### The pressure at which AlIr (CsCl type) attains a given Fermi velocity

Calculations with revTPSS in VASP serve to find the pressure at which the Fermi velocity of AlIr (CsCl type) equals 4.839 ×10⁵ m/s within 0.010 ×10⁵ m/s. Runs could be performed at 0, 1.5, 3 and 6 GPa and at no other settings.

The search starts at 3 GPa, which gives 4.897 ×10⁵ m/s. With the value too high and only one run so far, a second run at 1.5 GPa is needed. It yields 4.841 ×10⁵ m/s. This falls within the tolerance, which concludes the search.